## Finding a crystal with the wanted minimum direct gap among crystals of space group Pmm2

Which of 12 crystals of space group Pmm2 has a minimum direct gap of 1.72 eV, within 0.10 eV? We calculate the minimum direct gap one candidate at a time with r2SCAN in the unnamed plane-wave code.

For each candidate, we already know the volume per atom from previous calculations. The table collects these values.

```
candidate     volume per atom (Å³)
ScTaPb2O6                     13.8
Ca2TiSnO6                     12.5
AlGaAsP                       21.6
Cs2Cd2Br3Cl3                  31.6
Ba2TiSnO6                     13.6
TaPb2BiO6                     16.9
Al6Sb5P                       27.8
Sr2TiSnO6                     12.7
BaSrTiPbO6                    14.1
Ga6Sb5P                       27.2
AlGaSbP                       24.5
Zr2SnPbO6                     14.5
```

For crystals of space group Pmm2, earlier results link a larger volume per atom to a smaller minimum direct gap in most cases, and we pick candidates accordingly.

Our first calculation, for AlGaSbP, yields 0.73 eV. We need a higher result, so we take TaPb2BiO6, with a smaller volume per atom of 16.9 Å³. The calculation gives 2.02 eV. This is too high, so we move to a crystal with a larger volume per atom: AlGaAsP, with 21.6 Å³. It gives 1.81 eV. This is the crystal we look for, and no further candidates are needed.